The volume per atom of ThCu2Sn2 (P4/nmm) depends on the biaxial strain in the (001) plane. We look for the biaxial strain in the (001) plane that gives 19.905 Å³, within 0.030 Å³. For this we run PBEsol calculations in the unnamed plane-wave code. The calculations can be done only at -2, -1, 0, +1 and +2 %.

The first run is at +2 %. It gives 20.500 Å³. The last result was too high. The next step follows from the fact that stretching a crystal usually gives it more volume. We therefore try 0 %. The run gives 20.241 Å³. A linear estimate from the last two runs points to about -2.6 %. We take the nearest setting, -2 %. The result is 19.885 Å³. This result matches 19.905 Å³ within the tolerance. So the search is complete.